A density of 5.98 g/cm³, with a tolerance of 0.20 g/cm³, is to be found among 10 crystals that contain zirconium. Each candidate is calculated separately with r2SCAN+rVV10 in the unnamed plane-wave code. For each candidate, the mean atomic mass is already available:

```
candidate           mean atomic mass (u)
ZrTiPb2O6 (I4/m)                      65
Ba4SrZr5O15 (Cmmm)                    53
ZrTiPb2O6 (Fm-3m)                     65
ZrNi2Si2 (I4/mmm)                     53
ZrHf3O8 (P-1)                         63
SrLaZr2O6 (I-42m)                     50
Zr3SnS8 (P-3m1)                       54
Sr3Zr2O7 (I4/mmm)                     46
ZrSi6C7 (R3m)                         25
ZrSiO4 (I4_1/amd)                     31
```

Since earlier results for crystals that contain zirconium show that a higher density is mostly found together with a higher mean atomic mass, the candidates were chosen accordingly.

A first calculation for ZrNi2Si2 yields 6.53 g/cm³.

To bring the result down, SrLaZr2O6 was tried, having a lower mean atomic mass of 50 u. It gives 6.06 g/cm³.

With the target of 5.98 g/cm³ matched within tolerance, the search ends at this crystal after two runs.